Screening crystals that contain bromine for a chosen band gap

Aim: find which of 10 crystals that contain bromine reaches a band gap of 5.851 eV, give or take 0.200 eV. Method MS2, program GPAW 26.7.0, one crystal at a time. The geometries come from an earlier relaxation with PBEsol. Known mean atomic mass of each candidate:

| candidate | mean atomic mass (u) |
|---|---|
| Ag3IBr2 (P-6m2) | 102 |
| NaBrF2 (R-3m) | 35 |
| Cs2SnI3Br3 (Fmm2) | 112 |
| Ca2Br3Cl (Pm) | 59 |
| Au2BrCl (Amm2) | 127 |
| NaAgBrCl (R3m) | 62 |
| Cs2CdPbBr6 (Fm-3m) | 106 |
| CaBrCl (P2/m) | 52 |
| Li2BrCl (P3m1) | 32 |
| TlPbBr3 (cubic perovskite) | 130 |

In earlier results for crystals that contain bromine, mean atomic masses and band gaps mostly move in opposite directions, a higher mean atomic mass with a smaller band gap. That guides which candidate I try. I begin with Au2BrCl and get 0.000 eV. Too low. I switch to a lower mean atomic mass, choosing Li2BrCl at 32 u: 5.914 eV. It matches 5.851 eV within the tolerance, so this is the crystal I wanted.